### Tuning the bulk modulus of ZrN (rock salt) by share of N replaced by C

Which share of N replaced by C gives ZrN (rock salt) a bulk modulus of 263.09 GPa, within 2.00 GPa? Runs with r2SCAN in the unnamed plane-wave code settle it. The search is limited to 0, 25, 50, 75 and 100 %, as runs at other settings are not possible.

The search starts at 25 %, with a result of 256.42 GPa. That is too low, and one run does not show which way to go. A second run at 0 % gives 264.08 GPa.

That result is close enough to 263.09 GPa. The search stops after two runs. An interpolation between the runs gives about 3.2 % for exactly 263.09 GPa.